The task: find one of 11 crystals of space group P-6m2 whose transverse speed of sound is 3.432 km/s, within 0.100 km/s. We calculate candidates one by one with PET-OMAD-S in UPET 0.3.1.

We already know the mean nearest-neighbour distance of every candidate from earlier calculations. Here they are.

```
candidate,mean nearest-neighbour distance (Å)
ZrTiN2,2.17
Au2SnBi,2.83
Hf2Ta2CN3,2.22
BaScGeH,2.51
Ta2V2CN3,2.10
Al3Ag,2.80
VWN2,2.11
Pd2BiAs,2.68
Li7Mg,3.05
ZrHfTiN3,2.20
La2Y2Si3,2.76
```

Among crystals of space group P-6m2, a larger mean nearest-neighbour distance mostly goes with a lower transverse speed of sound, as earlier results show. This guides our next pick.

First we calculate La2Y2Si3. We get 1.639 km/s. This is too low. So we pick a crystal with a smaller mean nearest-neighbour distance: Hf2Ta2CN3, with 2.22 Å. It gives 3.288 km/s. The linear estimate gives a mean nearest-neighbour distance of about 2.17 Å. Of the crystals left, ZrTiN2 lies nearest, at 2.17 Å. We get 4.621 km/s. This is too high. So we pick a crystal with a larger mean nearest-neighbour distance: ZrHfTiN3, with 2.20 Å. It gives 3.937 km/s. The search ends here without a match. The results so far and the search rule place the wanted mean nearest-neighbour distance between 2.20 Å and 2.22 Å. No untried candidate falls in that range. The closest result is that of Hf2Ta2CN3, with 3.288 km/s.